Which of these 9 crystals that contain lutetium has a shear modulus of 25 GPa, give or take 2 GPa? We work through them one by one with SevenNet-0 runs in SevenNet. Each candidate's mean nearest-neighbour distance is known from previous calculations and listed below.

| candidate | structure | mean nearest-neighbour distance (Å) |
|---|---|---|
| LaLu2AlO6 | R3 | 2.06 |
| Lu2YAlO6 | R-3 | 2.04 |
| La2LuY3O9 | Cm | 2.28 |
| Lu3Sc5Te | P-62m | 3.11 |
| LuSc7Te | P-6 | 3.08 |
| LaLuSc2O6 | P-3m1 | 2.12 |
| LuYV2O8 | I-4 | 1.85 |
| Lu2YN3 | Immm | 2.38 |
| LuScPCl | R3m | 2.65 |

The choice is guided by earlier results for crystals that contain lutetium, where a larger mean nearest-neighbour distance mostly came with a lower shear modulus.

Starting with LaLu2AlO6: 60 GPa. Since the value exceeds the target, the next candidate is LuScPCl, whose mean nearest-neighbour distance is larger at 2.65 Å. Its result is 24 GPa. This is the crystal we were looking for, found after two runs.